**Finding a target band gap among crystals that contain sulfur**

Among 11 crystals that contain sulfur, one with a band gap of 1.04 eV, within 0.06 eV, was sought. Each candidate was calculated in turn with PBE0 in VASP. The structures used here had first been relaxed with r2SCAN.

Known values of mean atomic mass for the candidates are listed below.

```
candidate	mean atomic mass (u)
ZnS (wurtzite)	48.72
CdBiS2Br (C2/m)	93.08
ZnPb3SeS3 (Pm)	107.77
KTl2Bi3S6 (C2/m)	105.60
MgSc2S4 (spinel)	34.64
Zn3Cd3Te4S2 (Pm)	92.32
ZnCd2HgSe2S2 (Aem2)	89.11
HgS (wurtzite)	116.33
Hf2Sn2Te3Se4S (P1)	110.43
Cu2HgGeS4 (I-42m)	66.07
CdS (wurtzite)	72.23
```

Earlier results for crystals that contain sulfur showed that those with a higher mean atomic mass mostly had a smaller band gap. This guided the choice of candidates.

The search began with MgSc2S4, whose band gap came out as 3.32 eV. The result was above the target, and the next candidate was chosen with a higher mean atomic mass. This was KTl2Bi3S6 (105.60 u), which gave 2.10 eV. To bring the value down, a higher mean atomic mass was needed. HgS, with a mean atomic mass of 116.33 u, came next and gave 1.08 eV. With this, the crystal matching 1.04 eV had been found, after three runs.